Calculations with PBE in VASP 6.6.1, done one candidate at a time, are used to find which of 14 films with (10-10) faces has a net spin moment per atom of 0.68 μB within 0.07 μB.

From earlier calculations, the mean nearest-neighbour distance of every candidate is already known:

\begin{tabular}{lrrr}
\hline
candidate & crystal structure & film & mean nearest-neighbour distance (Å) \\
\hline
FeNi(10-10) & R-3m & 4.4 Å & 2.4093 \\
CrSe(10-10) & NiAs type & 6.5 Å & 2.6182 \\
MnZnTe2(10-10) & – & 11 Å, Te at the surface & 2.8342 \\
NiPd(10-10) & P-3m1 & 4.7 Å & 2.4811 \\
CrGeTe2(10-10) & P-3m1 & 14.4 Å & 2.8299 \\
FeGe(10-10) & P6/mmm & 5.7 Å & 2.4206 \\
CoPd(10-10) & R-3m & 3.9 Å & 2.4959 \\
ZnCo(10-10) & NiAs type & 4.5 Å & 2.4071 \\
Zn3CuO4(10-10) & – & 11 Å, Cu at the surface & 1.9393 \\
Ni(10-10) & – & 9 Å, Ni at the surface & 2.4358 \\
MnSb(10-10) & NiAs type & 3.5 Å & 2.6846 \\
NiPt(10-10) & R-3m & 6.3 Å & 2.5067 \\
MnBi(10-10) & NiAs type & 7.5 Å & 2.7921 \\
Nb2MoN3(10-10) & – & 8 Å, Mo at the surface & 2.1473 \\
\hline
\end{tabular}

In earlier results for films with (10-10) faces, crystals whose mean nearest-neighbour distance is larger mostly had a larger net spin moment per atom. The search follows this rule within the family.

FeGe(10-10) comes first. Its net spin moment per atom is 0.95 μB. With the result too high, ZnCo(10-10) is chosen for its smaller mean nearest-neighbour distance of 2.4071 Å. It returns 0.72 μB. The search ends here, since this crystal meets the target of 0.68 μB.